We looked for the biaxial strain in the (11-20) plane at which the mean nearest-neighbour distance of Mg4Ta2O9 (P-3c1) comes to 1.9589 Å, give or take 0.0010 Å. All runs were done with PBEsol in VASP. We only have calculations at -2.4, -1.2, 0, +1.2 and +2.4 %, so those are the settings to choose from.

We start at 0 %, which gives 1.9678 Å. The value so far is too high. Since stretching a crystal usually moves its atoms apart, the next setting to try is −1.2 %, which gives 1.9583 Å. That result is within the tolerance, which ends the search.